Runs with PBE+D3 in CP2K determine at which biaxial strain in the (110) plane the volume per atom of AlSb (zinc blende) equals 28.6 Å³, within 0.1 Å³. The search is limited to the settings -3, -1.5, 0, +1.5 and +3 %.

The search begins at 0 %, with a result of 29.8 Å³.

The value so far is too high. Since stretching a crystal usually gives it more volume, the search moves to -3 %, which gives 28.6 Å³. This value falls within the tolerance, and the search concludes.